The share of Si replaced by Ge at which PtSi (Pnma) reaches a target lattice parameter a

For PtSi (Pnma), the share of Si replaced by Ge is to be found at which the lattice parameter a comes to 5.738 Å ± 0.009 Å. Each setting is calculated with PBE in CP2K 2026.2. We can perform runs at 0, 25, 50, 75 and 100 %, but at no other settings.

We begin at 0 %, which yields 5.648 Å. At the outer end of the range, the first run fell short of the target. This leaves one direction open, and the protocol continues with 25 %. The value obtained there is 5.707 Å. The last step was not yet far enough. The next setting, 50 %, lies beyond it and gives 5.740 Å. With this the target of 5.738 Å is met within the tolerance, and the search is complete. Between the runs, an interpolation places the exact value of 5.738 Å near 48.5 %.